## Transverse strain of TiMnZnO4 (Imma) and the strain along [001] under uniaxial stress required for a given value

At what strain along [001] under uniaxial stress does the transverse strain of TiMnZnO4 (Imma) reach 0.55 %, within 0.05 %? Calculations with rigid-ion Morse in LAMMPS are used to answer this. The available runs are limited to the settings -1.5, -0.75, +0.75 and +1.5 %.

A first run at +0.75 % gives -0.26 %.

Given that a crystal that is stretched in one direction usually shrinks across it, a value that is too low points towards -0.75 %. The run at that setting gives 0.27 %.

From the last two runs, a linear estimate puts the target at about -1.54 %. At -1.5 %, the nearest setting to this, the result is 0.54 %.

This falls within the tolerance of the target, so the search ends.